**On the share of P replaced by Sb needed for a given density in ZnGeP2 (I-42d)**

The question here is the share of P replaced by Sb at which ZnGeP2 (I-42d) attains a density of 4.04 g/cm³, within 0.06 g/cm³, and it is answered by calculations with PET-OMat-S in UPET. Runs could be performed at 0, 25, 50, 75 and 100 % and at no other settings.

At 100 %, the first run yields 5.35 g/cm³. With the first run placed at the extreme end of the range and its result too high, the search could only move in one direction. 75 % was therefore tried next, giving 5.16 g/cm³.

Continuing in the same direction to 25 % gives 4.53 g/cm³, since the last step did not go far enough. The direction was right, the distance not. At 0 %, further along, the value is 4.05 g/cm³. The result falls within the tolerance, which concluded the search.